We want to find the biaxial strain in the (0001) plane at which RbKSn2O3 (R-3m) has a band gap of 1.183 eV, with a tolerance of 0.008 eV. To do this, we run SCAN calculations in GPAW 26.7.0 at several settings. Keep in mind that a different method, LDA, was used to relax the crystal structures before these calculations were done. The calculations can only be run at the following settings: -0.8, 0, +0.8 and +1.6 %.

The first run, at 0 %, gives 1.158 eV. The value is too low so far. Since one result says nothing about the direction, we try a second setting, +1.6 %, and obtain 1.240 eV. The last two runs define a straight line, and it meets the target at about +0.49 %. Since +0.8 % is the nearest setting we can use, we run there and find 1.200 eV. Neither 0 % nor +0.8 % gives a result within the tolerance, although the target of 1.183 eV lies between them and they are neighbours among the available settings. We therefore take +0.8 % as the closest, with 1.200 eV. If the result changed linearly between the two, the target would be reached at about +0.48 %.